Which of 13 crystals of space group P4/mmm has a formation energy of -0.618 eV/atom, within 0.070 eV/atom? We calculate the formation energy with RPBE in VASP, one candidate at a time. Here is the mean nearest-neighbour distance of each candidate, as found in earlier calculations.

```
candidate  mean nearest-neighbour distance (Å)
Al2PtIr                                   2.65
HfNbC2                                    2.28
Ti2AuPt                                   2.82
HfTiSn2O6                                 2.16
Ti2NbAl5                                  2.81
ScInN2                                    2.32
GaInTe2                                   3.08
ScGaN2                                    2.22
ScAlN2                                    2.18
Ti2Al5W                                   2.78
Al2RhIr                                   2.62
LaYAl2O6                                  2.04
HfTiC2                                    2.26
```

Earlier results give us a rule of thumb for crystals of space group P4/mmm. When the mean nearest-neighbour distance is larger, the formation energy is mostly higher too. This guides which candidate we try.

The first candidate is ScGaN2. Its formation energy comes out as -0.705 eV/atom. That is too low. So next we pick a crystal with a larger mean nearest-neighbour distance: HfTiC2, at 2.26 Å. It gives -0.879 eV/atom. This is further from the target than before, even though HfTiC2 was chosen by the rule of thumb. Clearly the mean nearest-neighbour distance is not the only thing that matters. We keep going. We are below the target. So we look for a larger mean nearest-neighbour distance. ScInN2, at 2.32 Å, gives -0.572 eV/atom. It meets the target within the tolerance. We have found our crystal.